# Choice of biaxial strain in the (001) plane for a target strain normal to the plane in NaLiH2 (P4/mmm)

Task: find the biaxial strain in the (001) plane that brings the strain normal to the plane of NaLiH2 (P4/mmm) to 0.51 % (tolerance 0.09 %). Method: PBE, program: CP2K. Runs can be carried out at -2, -1, +1 and +2 % and at no other setting.

The first run, at -2 %, gives 0.90 %. The value so far is too high. Since a crystal that is stretched in a plane usually gets thinner across it, the next run uses +1 %. It gives -0.45 %. A line through the last two points meets the target at about -1.1 %. The run at -1 %, the nearest setting, yields 0.45 %. The result lies within the tolerance, and the search stops here, after three runs.